**TiTaNbCo9 (P4mm): adjusting the biaxial strain in the (110) plane to reach a set volume per atom**

For TiTaNbCo9 (P4mm), we look for the biaxial strain in the (110) plane at which the volume per atom comes to 12.236 Å³, allowing a deviation of 0.040 Å³. Each run uses MACE-MPA-0 in MACE 0.3.16. Calculations are available only at the following settings: -1.5, 0, +1.5 and +3 %.

A first calculation at 0 % returns 12.019 Å³. The value so far is too low. Because stretching a crystal usually gives it more volume, the next setting should lie on the side this indicates, so we try +3 %. It gives 12.502 Å³. From a linear estimate based on the last two results, the target lies near +1.3 %. At +1.5 %, the closest setting, the result is 12.257 Å³. Since this result is within the tolerance of the target, no further run is needed.